Search over thickness of a film with (11-20) faces for CdZnS2 (P3m1): the electron affinity should come to 3.913 eV within 0.020 eV. Calculations: PBEsol, VASP. Runs are limited to 3.9, 5.9, 7.9 and 9.8 Å.

Starting at 3.9 Å, the result is 3.624 eV.

The first run used a setting at one end of the available range, and its value came out too low. Only settings on one side remain, so the next run uses 7.9 Å. It gives 4.053 eV.

The results at 3.9 Å and 7.9 Å lie on either side of the target. 5.9 Å lies between them and gives 3.908 eV.

This meets the target within the tolerance, and no further runs are needed.